# Effective electron mass among crystals of space group Imm2

The target is an effective electron mass of 0.469 mₑ, within 0.030 mₑ, among 12 crystals of space group Imm2. Each candidate is calculated in turn with PBE, using CP2K 2026.2.

The table lists the minimum direct gap for each candidate, known from earlier calculations.

```
candidate   minimum direct gap (eV)
AlGaInN3                       1.04
Zr2Si3O10                      5.22
Al2SnPbO6                      1.51
CaMgTi2O6                      2.34
AlGaInP3                       1.34
Zr3Ge3N8                       1.06
AlGa2P2N                       0.36
AlGa2As2P                      1.00
Si3Ge2O10                      4.32
Ge3SnSe2S2                     0.42
YAlGaN3                        1.36
Zn3Cd4Se7                      0.57
```

Within crystals of space group Imm2, earlier results link a larger minimum direct gap to a larger effective electron mass in most cases, which guides the choice of candidates.

The first candidate is Zn3Cd4Se7, with an effective electron mass of 0.063 mₑ. With the result too low, Al2SnPbO6 is chosen for its larger minimum direct gap of 1.51 eV. It returns 0.480 mₑ. With 0.480 mₑ, Al2SnPbO6 meets the target of 0.469 mₑ. The search took two runs.